Screening crystals of space group R3m that contain bromine for one particular Young's modulus

Among 8 crystals of space group R3m that contain bromine, we look for a Young's modulus of 29 GPa, within 2 GPa. Calculations with LDA in SIESTA handle one candidate at a time. Earlier calculations already give the formation energy of each candidate. The table below lists them.

| candidate | formation energy (eV/atom) |
|---|---|
| Zr2BrN2Cl | -2.2931 |
| Mg2PBr | -0.8453 |
| Zn2BiBr | -0.0318 |
| Zn2PBr | -0.3855 |
| Hf2BrN2Cl | -2.3509 |
| Zn2AsBr | -0.3173 |
| Mg2AsBr | -0.8403 |
| Zn2SbBr | -0.1508 |

In earlier results for crystals of space group R3m that contain bromine, those with a higher formation energy mostly had a lower Young's modulus. This rule shapes which candidate comes next. We start with Zr2BrN2Cl. The calculation gives 71 GPa. The result is too high. The next pick is Zn2PBr, with a higher formation energy of -0.3855 eV/atom. It returns 46 GPa. That is too high, so the next candidate should have a higher formation energy. The choice is Zn2SbBr, whose formation energy is -0.1508 eV/atom. It gives 29 GPa. That makes this crystal the answer. It took three runs to find it.